Which biaxial strain in the (0001) plane gives NiSb (NiAs type) the wanted density

At what biaxial strain in the (0001) plane does the density of NiSb (NiAs type) come to 8.89 g/cm³ within 0.01 g/cm³? I determined this with PBEsol calculations in VASP 6.6.1. The available runs cover -1, 0, +1 and +2 % and nothing in between.

The run at +1 % comes out at 8.80 g/cm³.

With the value too low, I used what is known from physics: stretching a crystal usually lowers its density. That pointed me to -1 %, and the run gave 8.99 g/cm³.

A linear estimate gives about +0.1 %. The nearest available setting is 0 %, and there the value is 8.90 g/cm³.

This lies close enough to the target of 8.89 g/cm³, and I stopped after three runs.

All runs described above are listed below in the order I made them.

| strain (%) | density (g/cm³) |
|---|---|
| 1 | 8.80 |
| -1 | 8.99 |
| 0 | 8.90 |